Biaxial strain in the (100) plane required for a target density in SnPb4Te5 (C2/m)

A target density of 8.032 g/cm³, with a tolerance of 0.006 g/cm³, is set for SnPb4Te5 (C2/m). The required biaxial strain in the (100) plane is located by calculations with PBEsol in VASP. The available settings are limited to -0.5, 0, +0.5 and +1 %.

A first run is made at 0 % and gives 7.986 g/cm³. The value obtained so far is too low. Since stretching a crystal usually lowers its density, -0.5 % was run next, and 8.031 g/cm³ was obtained. The tolerance is met, and the search is concluded after two runs.